# Targeting a given maximum zone-centre phonon frequency without LO shift within crystals of space group Cmmm

Which of 9 crystals of space group Cmmm has a maximum zone-centre phonon frequency without LO shift of 278.02 cm⁻¹ within 4.00 cm⁻¹? To answer this, the maximum zone-centre phonon frequency without LO shift was calculated candidate by candidate using EAM in LAMMPS. The candidates and their known values of mean atomic mass are given in the table below.

```
candidate    mean atomic mass (u)
FeNi7                       58.34
Fe4Co5Ni                    57.67
Fe4Co5Pt                    71.31
Fe4Co5Pd                    62.45
Al7Ni                       30.95
Fe2Ni2PdPt3                115.09
Al5Cu                       33.08
AgW                        145.86
NiCu9Pt2                    85.06
```

For crystals of space group Cmmm, earlier results indicate that the maximum zone-centre phonon frequency without LO shift tends to be lower when the mean atomic mass is higher. This was used to select the next candidate.

The first candidate is FeNi7, with a maximum zone-centre phonon frequency without LO shift of 318.12 cm⁻¹.

The result is too high. The next candidate, NiCu9Pt2, has a higher mean atomic mass (85.06 u) and gives 284.23 cm⁻¹.

To lower the result, a candidate with a higher mean atomic mass was selected: Fe2Ni2PdPt3, with 115.09 u. It gives 250.81 cm⁻¹.

The search ended without a match. From the results obtained and the selection rule, the target crystal is expected to have a mean atomic mass between 85.06 u and 115.09 u, but none of the untried candidates falls in this interval. The closest value was obtained for NiCu9Pt2, at 284.23 cm⁻¹.